**Finding the strain along [001] under uniaxial stress that gives ZnCdHg2Te4 (Pmm2) a target transverse strain**

For ZnCdHg2Te4 (Pmm2), we search for the strain along [001] under uniaxial stress that gives a transverse strain of 1.0 % within 0.1 %, using rev-vdW-DF2 in CP2K. For this question, the data set offers runs at -2.4, -1.2, +1.2 and +2.4 % and nowhere else.

The first run, at +1.2 %, gives -0.5 %. The value so far is too low. Since a crystal that is stretched in one direction usually shrinks across it, the search moves to -1.2 %, which gives 0.5 %. From a linear estimate through the last two points, the target lies near -2.4 %. We take -2.4 %, the nearest setting, and get 1.0 %. The result is close enough to the target, and no further run is needed.